**TiVZn6 (P4/mmm): setting the volume per atom by strain along [110] under uniaxial stress**

We want to know at what strain along [110] under uniaxial stress the volume per atom of TiVZn6 (P4/mmm) comes to 14.086 Å³, give or take 0.004 Å³. To find out, we run r2SCAN in the unnamed plane-wave code. The settings we are able to run are 0, +0.5, +1 and +1.5 %, and no others.

We start at 0 % and get 14.033 Å³. The result so far is too low. Since stretching a crystal usually gives it more volume, the next run uses +0.5 %, which gives 14.060 Å³.

Fitting a straight line to the last two points gives about +0.98 %. The closest setting we can use is +1 %, with a result of 14.088 Å³. That falls within the tolerance, so the search is finished.